### Search over pressure for a set change in volume per atom of Nb4CN3 (Pmm2)

The change in volume per atom of Nb4CN3 (Pmm2) should come to −1.9 % (tolerance 0.1 %). The pressure is varied, and each setting is calculated with PBE in VASP 6.6.1. The available settings are 3, 6, 9 and 12 GPa, and no others can be run.

First run at 12 GPa: −3.6 %.

First run used the outermost setting, and the value was too low. That leaves settings on one side only. Next: 9 GPa, which gives −2.8 %.

A straight line through the last two runs reaches the target at about 5.6 GPa. The nearest available setting is 6 GPa, which gives −1.9 %.

Close enough to −1.9 %. Stopped after three runs.